For Si5GeN8 (Pm), I searched for the share of Si replaced by Sn that sets its formation energy to −0.34 eV/atom, within 0.06 eV/atom, using PBEsol in SIESTA 5.4.2. Only the following settings could be computed: 0, 40, 60, 80 and 100 %.

I started at 40 % and got −0.61 eV/atom.

Since the value is too low and one run cannot show the direction, I added a run at 0 %. It gives −1.18 eV/atom.

Fitting a straight line to the last two runs points to about 59 %. The nearest setting, 60 %, gives −0.34 eV/atom.

So 60 % does it, giving −0.34 eV/atom. The search needed three runs.

For completeness, here are all the runs described above, in the order I made them.

```
share replaced (%)  formation energy (eV/atom)
40                                       −0.61
0                                        −1.18
60                                       −0.34
```